## Tuning ZnF2 (rutile) to a chosen transverse strain by varying the strain along [001] under uniaxial stress

For ZnF2 (rutile), we look for the strain along [001] under uniaxial stress at which the transverse strain comes to 1.3 % within 0.1 %. All runs use PBE and are done in Quantum ESPRESSO. Runs can be done at -3, -1.5, +1.5 and +3 %, but not at any setting in between or beyond.

The first run, at +3 %, gives -1.2 %. The value we have is too low, and we know that a crystal that is stretched in one direction usually shrinks across it. That points us to +1.5 %. This run gives -0.6 %. A linear estimate from the last two runs points to about -3.2 %. We use -3 %, the nearest setting we can run, and obtain 1.3 %. This lies within the tolerance, and we stop here after three runs.